Our question concerns K3LiO2 (Pn-3m): which pressure yields a minimum direct gap of 2.66 eV within 0.04 eV? We proceed by running r2SCAN calculations in VASP 6.6.1. Since calculations could be done at 0, 4, 8, 12 and 16 GPa only, the question must be answered among these values.

A first calculation at 16 GPa yields 2.79 eV.

Too high at the outermost setting: the remaining candidates all lie on one side. Moving to 12 GPa, we obtain 2.66 eV. The result is therefore acceptable and no further runs are needed.